Using PBE in SIESTA, I search for the biaxial strain in the (0001) plane at which the minimum direct gap of ScInN2 (R-3m) equals 1.995 eV, within 0.030 eV. The settings at which I am able to carry out runs are 0, +1.2, +2.4 and +3.6 %.

A run at 0 % comes first, and it yields 2.169 eV. Since I began at an extreme setting and the value was too high, every remaining candidate lies on one side of it. I therefore move to +1.2 % and obtain 2.014 eV. This is within the tolerance, so the search ends here.